Which of 14 crystals that contain indium has a volume per atom within 0.600 Å³ of 15.812 Å³? Candidates are calculated one by one with PET-MAD-S 1.6 in UPET 0.3.1.

The following table gives the known mean atomic mass of each candidate.

```
candidate	structure	mean atomic mass (u)
YInN2	P4/mmm	57.94
Al2Ga2InN5	R3m	37.83
GaIn2As2N	P3m1	77.20
GaInO3	R-3	46.51
InS	I4/mcm	73.44
Al2In4As5P	P3m1	76.57
Al5GaIn2As8	I-4m2	64.60
In3BN4	Cm	51.41
Mg5AlIn	C2/m	37.62
AlGaIn2As4	P3m1	78.25
Al2In2Se3S3	C2	61.67
YSc2InN4	Cm	43.71
In4SbAs2P	P-42m	95.23
AlGa2InP4	R3m	50.64
```

For crystals that contain indium, earlier results link a higher mean atomic mass with a larger volume per atom in most cases. Candidates are picked on that basis. For the first candidate, In3BN4, the volume per atom comes out as 12.975 Å³. The result is too low, so the next candidate has a higher mean atomic mass: Al2In2Se3S3, at 61.67 u. It gives 21.378 Å³. Joining the two most recent results by a straight line indicates a mean atomic mass of about 54.87 u. Among those left, YInN2 (57.94 u) lies nearest and gives 13.742 Å³. The search ends without a match. Judging from the results so far and the rule guiding the search, the wanted crystal should have a mean atomic mass between 57.94 u and 61.67 u, but none of the remaining candidates falls in that range. The closest result was that of YInN2, at 13.742 Å³.